To find where the band gap of MgZnO2 (P4/mmm) comes to 1.853 eV, within 0.008 eV, we vary the strain along [100] under uniaxial stress and calculate each setting with LDA in GPAW 26.7.0. We can compute the crystal only at -1, 0, +1 and +2 %.

The first run, at +2 %, gives 1.687 eV. No setting lies past the first one, and that first run gives a value that is too low. The search therefore turns to the remaining side and tries +1 %, which produces 1.746 eV.

A linear estimate places the target around -0.8 %. We take the nearest setting, -1 %, and obtain 1.857 eV. This one is within the tolerance, and the search finishes.